This section searches 9 films with (11-20) faces that contain arsenic for one with an ionisation energy of 5.138 eV. A deviation of 0.020 eV is allowed. Each candidate is calculated separately with PBEsol in the unnamed plane-wave code.

The table below lists the band gap of each candidate. These values come from earlier calculations.

| candidate | crystal structure | film | band gap (eV) |
|---|---|---|---|
| Ga2AsP(11-20) | P3m1 | 7.8 Å | 1.485 |
| GaAs(11-20) | wurtzite | 8.0 Å | 1.373 |
| Al4SbAsP2(11-20) | R3m | 8.0 Å | 0.838 |
| In5Sb2AsP2(11-20) | R3m | 6.5 Å | 0.353 |
| AlInAs2(11-20) | R3m | 10.4 Å | 0.797 |
| Cs4CdAsP(11-20) | R3m | 12.4 Å | 0.492 |
| MgBe2As2(11-20) | P-3m1 | 3.8 Å | 1.757 |
| Al2InAsN2(11-20) | P3m1 | 3.5 Å | 1.780 |
| Al2In3As5(11-20) | R3m | 6.3 Å | 0.347 |

Among films with (11-20) faces that contain arsenic, a larger band gap mostly goes with a higher ionisation energy. This is known from earlier results. It helps us choose the next candidate. The search begins with Ga2AsP(11-20). Its ionisation energy is 5.364 eV. This result is too high. So the next candidate should have a smaller band gap. I chose GaAs(11-20), with a band gap of 1.373 eV. It gives 5.203 eV. The last result is above the target. So I looked for a smaller band gap. Al4SbAsP2(11-20) has a band gap of 0.838 eV and gives 5.209 eV. The rule of thumb did not work for Al4SbAsP2(11-20). Its result moved away from the target. Clearly, the band gap is not the only factor. The search goes on. Since the value is too high, the search moves to a smaller band gap. The next candidate is AlInAs2(11-20), with 0.797 eV. It gives 5.130 eV. The target of 5.138 eV is met within the tolerance. The search over crystals took four runs.